This search covers 13 crystals that contain yttrium. The target is an effective hole mass of 0.42 mₑ, within 0.07 mₑ. PBEsol calculations in the unnamed code are run for one candidate at a time. The minimum direct gap of each candidate is known from earlier calculations. The values are listed below.

| candidate | structure | minimum direct gap (eV) |
|---|---|---|
| YTaO4 | P2_1 | 3.35 |
| LiYO2 | P6_3/mmc | 3.36 |
| Y2ScAlN4 | Cm | 1.10 |
| Y2I2NCl | P-4m2 | 0.65 |
| YAlGaInO6 | R3 | 2.91 |
| YTaO4 | P-4m2 | 2.84 |
| YAlN2 | C2/m | 0.71 |
| LuYIn2O6 | Imm2 | 2.09 |
| LaLuY2O6 | P3m1 | 4.11 |
| YMgGaSnN4 | Pm | 0.89 |
| YGaN2 | R-3m | 1.92 |
| YScInN3 | I4mm | 0.59 |
| YAl4N5 | I4/mmm | 0.57 |

The choice of candidates follows a trend seen in earlier results for crystals that contain yttrium. In these, a larger minimum direct gap usually comes with a larger effective hole mass.

Candidate one is YGaN2. Its calculated effective hole mass is 0.67 mₑ. This is too high. A crystal with a smaller minimum direct gap is next: YMgGaSnN4, with 0.89 eV. It gives 2.41 mₑ. The result for YMgGaSnN4 moved away from the target, against the rule of thumb. So minimum direct gap is not all that counts. Since the value exceeds the target, the search turns to a crystal with a smaller minimum direct gap, namely YAl4N5 (0.57 eV). The result is 0.25 mₑ. A straight line through the last two results puts the target at a minimum direct gap of about 0.60 eV. Of the crystals left, YScInN3 comes nearest with 0.59 eV, and it gives 0.38 mₑ. The search stops at YScInN3. Its value of 0.38 mₑ lies close enough to 0.42 mₑ.